Goal: find the strain along [0001] under uniaxial stress at which NiCu4 (R-3m) has a volume per atom of 10.923 Å³, within 0.010 Å³. We use PBEsol calculations in SIESTA. Values are available at -2.4, -1.2, 0, +1.2 and +2.4 %. Other settings have no entries.

The search begins at 0 %, with a result of 11.021 Å³. Because stretching a crystal usually gives it more volume, a value that is too high calls for a move to -2.4 %. The run with -2.4 % gives 10.897 Å³. The runs at -2.4 % and 0 % are on either side of the target. A run at -1.2 % in between gives 10.955 Å³. The results for -2.4 % and -1.2 % lie on either side of 10.923 Å³. No setting lies between them. Neither result is within the tolerance. The best one is -2.4 %, which gives 10.897 Å³. A straight line gives about -1.9 % for the target.